This memo records a search for the pressure at which MnBr2 (C2/m) reaches a lattice parameter b of 3.733 Å, give or take 0.002 Å. All runs use vdW-DF-C09 in SIESTA. Runs are available only at 0, 0.5, 1 and 1.5 GPa.

At 1 GPa the result is 3.747 Å.

Status: the value is too high. From physics, pressure usually shortens the lattice parameters. I therefore ran 1.5 GPa next, which returned 3.733 Å.

That meets the target within tolerance. I ended the search after two runs.